# Determination of the biaxial strain in the (100) plane that sets the minimum direct gap of W4Se5S3 (Cm)

Calculations with GFN1-xTB in tblite 0.8.0 determine which biaxial strain in the (100) plane brings the minimum direct gap of W4Se5S3 (Cm) to 1.32 eV, within 0.02 eV. For this search, runs are limited to -3.6, -2.4, -1.2 and 0 %.

Run 1 is made at 0 %. Result: 1.68 eV.

The first run used the outermost setting and gave a value that is too high. Only settings on one side remain, so the next run uses -1.2 %. It gives 1.57 eV.

A straight line through the last two runs reaches the target at about -3.9 %. The nearest available setting is -3.6 %, which gives 1.33 eV.

The value is within the tolerance. The search ends.